### Finding the pressure that gives Si3Ge3N8 (Cc) a chosen effective electron mass

Goal: an effective electron mass of 0.408 mₑ for Si3Ge3N8 (Cc), within 0.005 mₑ, by choosing the pressure. Method: PBE, run in GPAW. Before these calculations, all structures had been relaxed with r2SCAN. Runs are available only at 0, 5, 10 and 20 GPa.

First run: at 0 GPa, the result is 0.391 mₑ. The search starts at the edge of the range of settings. That first value is already too low. So every remaining candidate lies on one side. Next comes 10 GPa. The result is 0.428 mₑ.

Draw a straight line through the last two results. It meets the target near 4.6 GPa. We run the nearest setting, 5 GPa, and get 0.409 mₑ. That result is close enough to the target of 0.408 mₑ. The search stops here.